# Strain along [1-100] under uniaxial stress required for a target uniaxial stress in GaN (wurtzite)

The question was at which strain along [1-100] under uniaxial stress the uniaxial stress of GaN (wurtzite) reached 6.056 GPa, within 0.600 GPa. It was answered with Stillinger-Weber calculations in LAMMPS 22 Jul 2025. Runs were available for -2, -1, +1 and +2 %, and only for these.

The first run, at +1 %, gave 2.817 GPa.

It is known that more stretching needs more tensile stress. With the value too low, +2 % was chosen next and gave 5.646 GPa. This lay close enough to 6.056 GPa, and the search was ended after two runs.